## Finding a crystal with a specified band gap among crystals of space group Pmm2 that contain oxygen

This search looks for a band gap of 0.474 eV, within 0.090 eV, among 14 crystals of space group Pmm2 that contain oxygen. Each candidate is calculated in turn with PBE in Quantum ESPRESSO 7.5.

Earlier calculations give the formation energy of each candidate, as listed below.

| candidate | formation energy (eV/atom) |
|---|---|
| Ta2O5 | -2.7949 |
| InCuSO | -0.6511 |
| K2TaNbO6 | -2.5966 |
| BaSrHfPbO6 | -2.4398 |
| NaAgGeO3 | -1.1921 |
| MgCd2SnO4 | -1.4117 |
| CaTi2PbO6 | -2.7340 |
| SrTi2PbO6 | -2.7381 |
| Na2TaNbO6 | -2.5663 |
| Ca2TiSnO6 | -2.5858 |
| Ca2ZrTiO6 | -3.1321 |
| ScNbPb2O6 | -2.2942 |
| Hf3SnO8 | -2.9815 |
| Li2TaNbO6 | -2.5831 |

Previous results on crystals of space group Pmm2 that contain oxygen indicate that the band gap is mostly smaller where the formation energy is higher. The search relies on this trend.

We compute Hf3SnO8 first and obtain 2.643 eV.

This exceeds the target. The next candidate has a higher formation energy. We choose NaAgGeO3, with -1.1921 eV/atom, which yields 0.459 eV.

With this result inside the tolerance, the search identifies this crystal and stops.